Finding the biaxial strain in the (010) plane that gives ZrTi3N4 (C2/m) a chosen density

Calculations with PBE in VASP 6.6.1 are used to find the biaxial strain in the (010) plane at which the density of ZrTi3N4 (C2/m) comes to 5.710 g/cm³, within 0.010 g/cm³. The choice is limited to 0, +1, +2 and +3 %, since these are the only settings at which runs can be made.

The result of the first run, at +1 %, is 5.793 g/cm³. Here the value is too high, and stretching a crystal usually lowers its density. This points to +3 % as the next setting, which yields 5.636 g/cm³. A straight line through the last two runs reaches the target at about +2.1 %. The nearest available setting is +2 %, which gives 5.715 g/cm³. The result lies within the tolerance, and the search stops here.